**Screening crystals that contain caesium by minimum direct gap**

There are 12 crystals that contain caesium to choose from. We want one whose minimum direct gap is 0.6 eV, within 0.1 eV, and we calculate one candidate at a time with AM05 in SIESTA 5.4.2. The mean nearest-neighbour distance of each candidate has been calculated before. These results are collected below.

```
candidate          structure  mean nearest-neighbour distance (Å)
Cs2GeSnCl6                Pm                               2.6674
Cs2O                    R-3m                               2.8230
CsLiMoO4               F-43m                               2.0348
CsK2Bi               Heusler                               3.8040
CsBr2F                P4/mmm                               2.5707
Cs2PdCl4              P4/mmm                               2.6444
Cs2TaAgS4               Fddd                               2.6389
CsCu2Br3                Cmcm                               2.6687
CsCu2I3                 Cmcm                               2.8508
CsS3Cl                   R3m                               2.5370
CsGeBr3     cubic perovskite                               2.9971
CsNaSeO4               P-3m1                               2.0080
```

A trend from earlier results guides the choice. Among crystals that contain caesium, those whose mean nearest-neighbour distance is larger mostly have a minimum direct gap that is smaller.

1. We begin with CsK2Bi. Its minimum direct gap comes out as 0.4 eV.
2. We are below the target, so the next crystal should have a smaller mean nearest-neighbour distance. CsGeBr3 fits, with 2.9971 Å, and gives 0.5 eV.

This crystal meets the target of 0.6 eV. The search took two runs.